Setting the surface energy of AuGe2 (fluorite) by varying the thickness of a film with (311) faces

Calculations with LDA in SIESTA 5.4.2 are used to find the thickness of a film with (311) faces at which the surface energy of AuGe2 (fluorite) equals 0.99 J/m² within 0.01 J/m². The available settings are 3.7, 5.6, 7.5 and 9.3 Å. No other setting can be run.

Starting at 5.6 Å, the result is 0.89 J/m².

The value is too low. One run gives no direction, so the next run is at 9.3 Å, giving 0.84 J/m².

Wrong direction. Going to the other side, at 3.7 Å, the result is 0.99 J/m².

Since the result is within the tolerance, the search ends.